We want the biaxial strain in the (001) plane at which the volume per atom of Si3GeO8 (Immm) comes to 8.46 Å³, give or take 0.02 Å³, and we are finding it with rigid-ion Morse in LAMMPS. Only -1.5, -0.75, 0, +0.75 and +1.5 % are open to us as settings for the runs.

The first run, at 0 %, gives 8.62 Å³.

So far the result is too high. Since stretching a crystal usually gives it more volume, we moved to -0.75 % next, and that gave 8.53 Å³.

A linear estimate from the last two runs points to about -1.33 %. The nearest available setting is -1.5 %, and it gives 8.45 Å³.

That is within the tolerance, so the search ends here after three runs.